## A target density among crystals that contain zirconium

We have 15 crystals that contain zirconium and want the one whose density is 4.3 g/cm³, within 0.3 g/cm³. Each candidate gets its own AM05 calculation in SIESTA 5.4.2, one after another.

To guide the choice, this is the mean atomic mass of every candidate, already known:

| candidate | mean atomic mass (u) |
|---|---|
| ZrHf4N5 (R-3m) | 88 |
| Zr2TaNbN4 (P2_1/m) | 64 |
| ZrSi6Ge3C4 (R3m) | 38 |
| ZrTiW2Si4 (Pm) | 77 |
| Mg2ZrGeO6 (R3) | 31 |
| Sr2ZrNbO6 (I4/m) | 46 |
| Zr2CN (C2/m) | 52 |
| ZrHfO4 (R-3m) | 56 |
| Sr2ZrNbS2O4 (I4/m) | 49 |
| Zr2TiMoSi8 (P2) | 46 |
| ZrV9 (P-6m2) | 55 |
| ZrS (WC type) | 62 |
| ZrInCN (P4/mmm) | 58 |
| ZrHf5N6 (C2/m) | 89 |
| Sr2ZrMnO6 (P4/mmm) | 42 |

For crystals that contain zirconium, earlier results show that the mean atomic mass and the density mostly rise together, with a higher mean atomic mass going along with a higher density, and that guides the search.

The first calculation is for ZrS, and the result is 5.9 g/cm³. The value lies above the target. A crystal with a lower mean atomic mass should help, so Zr2CN (52 u) is next, giving 7.0 g/cm³. That went the wrong way: Zr2CN takes us further from the target, which shows the mean atomic mass alone doesn't decide it. We keep going. We're above the target, so we pick ZrSi6Ge3C4, whose mean atomic mass of 38 u is lower. That gives 4.3 g/cm³. So this is the crystal we were looking for.